Calculations with r2SCAN in VASP 6.6.1 are used to find the share of Cd replaced by Mg at which CdO (rock salt) attains a longitudinal speed of sound of 7.739 km/s, to within 0.200 km/s. Calculations are available only at the settings 0, 25, 50, 75 and 100 %.

At 25 %, the initial run gives 5.758 km/s. To learn which way to move from a value below the target, a second calculation is carried out at 0 %. It gives 5.198 km/s. The direction was wrong. A run on the other side, at 50 %, yields 6.533 km/s. The last two runs, joined by a straight line, point to roughly 95 %. At 100 %, the closest setting that can be used, the result is 9.895 km/s. A linear estimate from the last two results places the target near 68 %. The closest setting available, 75 %, yields 7.736 km/s. The result therefore matches the target of 7.739 km/s within the tolerance, and no further runs are needed.